To find the biaxial strain in the (001) plane that brings the effective electron mass of TaAlO4 (I4_1md) to 1.08 mₑ within 0.01 mₑ, runs with PBE in CP2K 2026.2 are made at several settings. Runs could be performed at -1.5, 0, +1.5 and +3 % and at no other settings.

At -1.5 %, the first run yields 1.31 mₑ. With the first run placed at the extreme end of the range and its result too high, the search could only move in one direction. +1.5 % was therefore tried next, giving 1.14 mₑ. By a linear estimate from the last two runs, the target lies at about +2.6 %. At +3 %, the nearest setting available, the value is 1.08 mₑ. Since this is within the tolerance of the target value, the search was complete after three runs.